It was to be determined at which pressure the mean nearest-neighbour distance of Zr3TiO8 (I4/mmm) comes to 2.128 Å within 0.001 Å. Calculations were performed with the unnamed code at the r2SCAN level. Only the settings 0, 2, 4 and 6 GPa can be used for the runs.

The first run, at 0 GPa, gave 2.145 Å. So far the result is too high. It is known that pressure usually brings the atoms closer together. Accordingly, 4 GPa is chosen as the next setting, and 2.134 Å is obtained. The last two results, joined by a straight line, place the target at about 6.2 GPa. At 6 GPa, the nearest setting available, 2.128 Å was obtained. The tolerance is met, and the search is concluded with three runs in total.

The following table lists every run in the sequence in which it was carried out.

```
pressure (GPa)  mean nearest-neighbour distance (Å)
0                                             2.145
4                                             2.134
6                                             2.128
```